Which of these 12 crystals that contain palladium has a maximum atomic spin moment of 2.003 μB, within 0.100 μB? We calculate the maximum atomic spin moment with PBEsol in the unnamed plane-wave code, one candidate at a time.

The table below lists the density of states near the Fermi level of each candidate, taken from earlier calculations.

```
candidate   structure  DOS within 0.2 eV of the Fermi level (states/eV per atom)
MnFe4Pd5         P2/m                                                       0.69
LiMnPd2       Heusler                                                       0.29
Co3Ni4Pd         P2/m                                                       1.06
CoPd             Pmmm                                                       0.94
NiPd         I4_1/amd                                                       1.57
NiPd3      Cu3Au type                                                       1.76
Co2NiPd          R-3m                                                       1.19
MnPdO2           R-3m                                                       0.51
Al2Ni5Pd       I4/mmm                                                       0.88
Ni4Pd            R-3m                                                       1.63
Ni5Pd            C2/m                                                       1.63
Co3Ni3Pd          R3m                                                       1.14
```

We can use what is known about crystals that contain palladium. In earlier results, those with a higher density of states near the Fermi level mostly had a smaller maximum atomic spin moment, and we choose the next candidate accordingly.

We start with Ni5Pd. Its maximum atomic spin moment is 0.725 μB. That is too low, so we turn to a crystal with a lower density of states near the Fermi level: Co3Ni4Pd, with 1.06 states/eV per atom. It gives 1.762 μB. Fitting a straight line through the last two points, we aim for a density of states near the Fermi level of about 0.93 states/eV per atom. That leads us to CoPd (0.94 states/eV per atom), which gives 1.893 μB. The linear estimate gives a density of states near the Fermi level of about 0.84 states/eV per atom. The nearest candidate left is Al2Ni5Pd, whose density of states near the Fermi level is 0.88 states/eV per atom, and its result is 0.287 μB. Here the rule of thumb fails: Al2Ni5Pd takes us further from the target. The density of states near the Fermi level alone does not decide the result, but we continue. We fell short, so next comes LiMnPd2, whose density of states near the Fermi level of 0.29 states/eV per atom is lower. Its result is 3.787 μB. A linear estimate from the last two results points to a density of states near the Fermi level near 0.59 states/eV per atom. The closest remaining candidate is MnPdO2 (0.51 states/eV per atom), which gives 1.984 μB. So this crystal fits the target within the tolerance, and we stop here.